Lattice parameter c of NiMo6S8 (R-3) and the pressure required for a given value

The lattice parameter c of NiMo6S8 (R-3) is to be brought to 10.270 Å, within 0.005 Å, by adjusting the pressure. Each run is a PET-OMat-S calculation in UPET 0.3.1. Calculations are available at the following settings only: 0, 4, 8 and 12 GPa.

The search begins at 8 GPa, which gives 10.299 Å. The search has so far produced a value that is too high. Because pressure usually shortens the lattice parameters, it proceeds to 12 GPa, where the result is 10.268 Å. That result lies within the tolerance, and the search is complete.